We search 15 crystals that contain tellurium for a band gap of 0.434 eV, within 0.060 eV, calculating one candidate after another with PBEsol in the unnamed code. We already have the formation energy for all candidates from earlier calculations. Here they are.

| candidate | formation energy (eV/atom) |
|---|---|
| ZnBe2CdTeSe3 (Cm) | -0.586 |
| NbSbTe4 (Cmmm) | 0.017 |
| GaAuTe2 (I4/mcm) | 0.107 |
| Hg4Sn2Te3Se3 (Cm) | -0.203 |
| Zn5CdTe5Se (P3m1) | -0.408 |
| Ga4Te2Se3S (Cm) | -0.499 |
| Mg4Zn3CdTe8 (R3m) | -0.590 |
| Cd5TeSe2S2 (I-4m2) | -0.546 |
| Mg7ZnTe2Se6 (Amm2) | -1.029 |
| Mg2ZnHgTe3S (Cm) | -0.626 |
| Ge6Te2Se3S (Cm) | -0.191 |
| Cu2GeTe3 (Imm2) | -0.053 |
| Al3GaTe4 (I-42m) | -0.112 |
| Zn2CdTe2Se (Cm) | -0.455 |
| FeCoTe2 (Imm2) | -0.045 |

We can use what is known for crystals that contain tellurium. In earlier results, those with a higher formation energy mostly had a smaller band gap, so that is how we pick. The first calculation, for Hg4Sn2Te3Se3, gives a band gap of 0.000 eV. Since that is too low, we choose Zn5CdTe5Se, with a lower formation energy of -0.408 eV/atom, and obtain 0.419 eV. This is the crystal we were after, found after two runs.